The question here is which biaxial strain in the (111) plane brings the strain normal to the plane of LiF (rock salt) to -0.8 %, with a tolerance of 0.1 %. The runs were done with PET-MAD-S 1.6 in UPET. Keep in mind that runs can be done only at -2, -1, +1 and +2 %.

The first run, at -2 %, gives 0.8 %. Because a crystal that is stretched in a plane usually gets thinner across it, a value that is too high calls for +1 % next. This run gives -0.4 %. From the last two runs, a linear estimate places the target at about +2.0 %. At +2 %, the nearest available setting, we obtain -0.8 %. This is within the tolerance, so the search ends here.